# Matching a target formation energy among crystals of space group Pmmm

To find which of 10 crystals of space group Pmmm came to a formation energy of -1.15 eV/atom, within 0.08 eV/atom, candidates were calculated singly in VASP with PBE.

Earlier calculations had given the mean nearest-neighbour distance for each candidate, listed in the table below.

```
candidate   mean nearest-neighbour distance (Å)
HfSiGeSnO8                                1.945
TaW3Si8                                   2.633
Cr3SiO8                                   1.863
Ta2AlCu                                   2.784
MgTa2Au                                   2.810
SiGe2PbO8                                 1.902
Hf2TiRuN4                                 2.186
Hf4P3C                                    2.480
ScNbB4                                    2.017
TiIrO4                                    1.979
```

The search was guided by a trend seen earlier for crystals of space group Pmmm: where the mean nearest-neighbour distance was larger, the formation energy was mostly higher as well.

The search began with Cr3SiO8, which gave -2.06 eV/atom. Too low. The search moved to a larger mean nearest-neighbour distance and chose Hf2TiRuN4, at 2.186 Å, which gave -1.17 eV/atom. The search ended here, since this was the crystal that had been sought.